We determine, with PBEsol calculations in ABINIT 10.8.3, the strain along [010] under uniaxial stress that brings the mean nearest-neighbour distance of Al3GaAs2P2 (Pm) to 2.385 Å within 0.001 Å. Calculations are available only at -4.5, -3, -1.5 and 0 %.

The first run, at 0 %, gives 2.388 Å.

It is known that stretching a crystal usually moves its atoms apart. With the value so far too high, the search moves to -1.5 %, which yields 2.385 Å.

With this result inside the tolerance, the search is complete after two runs.